At which pressure does the volume per atom of Ti3AlC (Pm-3m) reach 13.56 Å³, within 0.07 Å³? Calculations with PBEsol in the unnamed code answer this. For this question the available settings are -2, -1, 0, 0.3, 0.7, 1.5, 3, 5 and 10 GPa. No other values can be computed.

The result of the first run, at 0 GPa, is 14.20 Å³. Here the value is too high, and pressure lowers the volume per atom. This points to 0.3 GPa as the next setting, which yields 14.17 Å³. A straight line through the last two runs reaches the target at about 6.40 GPa. The nearest available setting is 5 GPa, which gives 13.79 Å³. Drawing a straight line through the two latest points puts the target at roughly 7.84 GPa. At 10 GPa, the nearest available setting, the result is 13.44 Å³. The target of 13.56 Å³ falls between the results for 5 GPa and 10 GPa, which are adjacent settings, and neither result is close enough. Of the two, 10 GPa comes nearest with 13.44 Å³. Interpolating linearly, the target would be met at roughly 8.29 GPa.